We want the mean nearest-neighbour distance of ScGaO3 (R3c) at 1.986 Å, within 0.002 Å. Calculations with PBEsol in SIESTA tell us which biaxial strain in the (0001) plane achieves this. Here the calculation accepts only a few settings, namely -2, -1, 0, +1 and +2 %.

Our first setting is 0 %. It gives 1.967 Å. The last value is too low, and stretching a crystal usually moves its atoms apart. So we step to +2 %, where the calculation returns 1.986 Å. We are now within the tolerance, so no further run is needed. The search takes two runs in total.